### Finding the thickness of a film with (10-10) faces at which MgO (wurtzite) reaches a given mean nearest-neighbour distance

At which thickness of a film with (10-10) faces does the mean nearest-neighbour distance of MgO (wurtzite) come to 1.919 Å, to within 0.002 Å? We answer this question with SevenNet-0+D3(BJ) calculations in SevenNet 0.13.0. The search is restricted to the settings at which runs can be performed, namely 5.7, 8.6, 11.4 and 14.3 Å.

A first calculation at 5.7 Å gives a value of 1.895 Å.

The first run was placed at one end of the range of settings, and its result came out too low. Only settings on one side are left to try, so the search moves to 11.4 Å, which gives 1.933 Å.

Between 5.7 Å and 11.4 Å the target must be crossed. Accordingly we calculate at 8.6 Å and find 1.919 Å.

This agrees with the target within the tolerance, and the search concludes.